### Crystals of space group Pmn2_1 screened by maximum zone-centre phonon frequency without LO shift

We seek, among 9 crystals of space group Pmn2_1, one whose maximum zone-centre phonon frequency without LO shift is 363.24 cm⁻¹ within 9.00 cm⁻¹, calculating the maximum zone-centre phonon frequency without LO shift of one candidate at a time with PBE in GPAW 26.7.0. For each candidate, the mean nearest-neighbour distance is already available from earlier calculations:

```
candidate  mean nearest-neighbour distance (Å)
MnCdTe2                                 2.7624
Rh2SiGe                                 2.4635
Al2SeS                                  2.3570
MgZnO2                                  1.9905
Si3Sn                                   2.4197
Si3Ge                                   2.3812
In2SeS                                  2.5845
ZrGeO4                                  1.9632
RuAsP                                   2.3622
```

Earlier results for crystals of space group Pmn2_1 show that those with a larger mean nearest-neighbour distance mostly have a lower maximum zone-centre phonon frequency without LO shift. This guides the choice among the candidates. First, RuAsP. Result: 437.65 cm⁻¹. Above the target, so the choice moves to a larger mean nearest-neighbour distance. Rh2SiGe (2.4635 Å) gives 358.91 cm⁻¹. This crystal is the one sought, and the search ends.